## Choosing the biaxial strain in the (001) plane that gives BiCl3 (ReO3 type) a wanted mean nearest-neighbour distance

This search concerns BiCl3 (ReO3 type) and its mean nearest-neighbour distance. The target is 2.68 Å, with a tolerance of 0.01 Å. The setting to vary is the biaxial strain in the (001) plane, and the runs use PBE in VASP. We can run calculations at the following settings only: -2, -1, 0, +1 and +2 %.

We begin with a run at 0 %. This gives 2.72 Å. The current value is too high. From physics, stretching a crystal usually moves its atoms apart. The search therefore moves to −2 %. This run gives 2.68 Å. This value is close enough to 2.68 Å. The search ends after two runs.